The aim is to find the strain along [11-20] under uniaxial stress at which the volume per atom of ZnCd2SeS2 (P3m1) reaches 24.30 Å³ within 0.02 Å³. Each run uses Stillinger-Weber in LAMMPS. Only the settings 0, +1.2, +2.4 and +3.6 % are available for calculation.

Run 1 is at 0 % and gives 24.16 Å³. The last result was too low. The relevant physical fact is that stretching a crystal usually gives it more volume. Accordingly, +1.2 % was chosen next. This run gave 24.30 Å³. The target is met within the tolerance. The search ends with this run.